### Adjustment of biaxial strain in the (0001) plane to meet a volume per atom specification for Ni3Sn2S2 (R-3m)

Question: at which biaxial strain in the (0001) plane does the volume per atom of Ni3Sn2S2 (R-3m) reach 16.649 Å³, within 0.020 Å³? Calculations with PET-OMat-S in UPET are used to answer it. Only the following settings can be checked: -0.75, 0, +0.75 and +1.5 %.

At +0.75 %, the starting point, the result is 16.802 Å³. Current result: too high. It is known that stretching a crystal usually gives it more volume. That points to 0 %, which gives 16.641 Å³. The result meets the target (16.649 Å³) within tolerance. Search complete. For reference, interpolation gives about +0.037 % as the setting for exactly 16.649 Å³.